### Finding the biaxial strain in the (100) plane that gives BaSrO4 (Cmmm) the wanted strain normal to the plane

Goal: find the biaxial strain in the (100) plane at which BaSrO4 (Cmmm) has a strain normal to the plane of 0.6 %, give or take 0.1 %. Method: BEEF-vdW in VASP. The settings we could run are -1, -0.5, +0.5 and +1 %. Nothing in between was computed.

The first calculation, at −0.5 %, gives 0.3 %.

The value so far is too low. Since a crystal that is stretched in a plane usually gets thinner across it, the next run goes to −1 %, which gives 0.6 %.

That is within the tolerance, so the search stops here.